We look for the biaxial strain in the (001) plane that gives Ge2SiN4 (I-42d) a mean nearest-neighbour distance of 1.7818 Å, to within 0.0007 Å, using MACE-MPA-0 in MACE. We can run the calculations only at -2, -1, 0, +1 and +2 %.

First run at -1 %: 1.7852 Å.

The value so far is too high. Since stretching a crystal usually moves its atoms apart, the next run moves to -2 %, which gives 1.7822 Å. This meets the target of 1.7818 Å, so no further runs are needed.